Which of 12 crystals that contain carbon has a minimum direct gap of 1.19 eV, within 0.09 eV? We calculate the minimum direct gap with PBE in FLEUR MaX-R8.1, one candidate at a time. All structures here are relaxed beforehand with PBEsol. The mean atomic mass is known for all candidates. The table collects it.

| candidate | mean atomic mass (u) |
|---|---|
| GeSiC2 (R3m) | 31 |
| Si3CO8 (C2/m) | 19 |
| NbAlC2 (P6_3mc) | 36 |
| B4C3 (R-3m) | 11 |
| Si3SnC4 (P-43m) | 31 |
| Mg2Ag2CS (P4mm) | 51 |
| Li2Mg2CS (P4mm) | 18 |
| Al4C3 (R-3m) | 21 |
| HfC (zinc blende) | 95 |
| SrHfCO (P3m1) | 74 |
| Si4GeC5 (I-4) | 25 |
| Mg3TeC (Pm-3m) | 43 |

The choice follows a trend seen in earlier results for crystals that contain carbon. Those with a higher mean atomic mass mostly have a smaller minimum direct gap. For Si3CO8, our first candidate, the minimum direct gap is 3.10 eV. Too high. A higher mean atomic mass should help, so we try SrHfCO (74 u) and get 1.67 eV. A linear estimate from the last two results points to a mean atomic mass of about 92 u. We take HfC, at 95 u the closest remaining candidate, and obtain 0.26 eV. With a target of 1.19 eV, the results and the search rule bound the mean atomic mass below by 74 u and above by 95 u. No untried candidate lies within these bounds, so the search stops after three runs without a result. The closest result is that of SrHfCO, 1.67 eV.